For ZnHgSeS (Pmm2), runs with MACE-MPA-0 in MACE search for the biaxial strain in the (001) plane that brings the strain normal to the plane to −3.91 %, within 0.40 %. At settings other than -3, -1.5, +1.5 and +3 %, no runs can be done.

Starting at −3 % yields 3.72 %. Next is +1.5 %, chosen because a crystal that is stretched in a plane usually gets thinner across it and the value so far is too high. It gives −1.83 %. By a linear estimate, the target lies at about +3.2 %. Running at the nearest setting, +3 %, yields −3.66 %. The target of −3.91 % is met within the tolerance, and the search is complete after three runs.